**Tuning the transverse speed of sound of CdS (wurtzite) by pressure**

The task is to locate the pressure for which the transverse speed of sound of CdS (wurtzite) equals 1.459 km/s, with a tolerance of 0.020 km/s. All runs use PBEsol in VASP. Because the runs were restricted to 0, 1.5, 3, 4.5 and 6 GPa, intermediate settings are not considered here.

The search begins at 0 GPa, where the result is 1.893 km/s. Because the opening run at the extreme end of the range already produced a value above the target, the search could move in one direction only. At 3 GPa the result was 1.699 km/s. A straight line through the last two runs reaches the target at about 6.7 GPa. The nearest available setting is 6 GPa, which gives 1.466 km/s. The result is close enough to the target value of 1.459 km/s, so the search ends after three runs.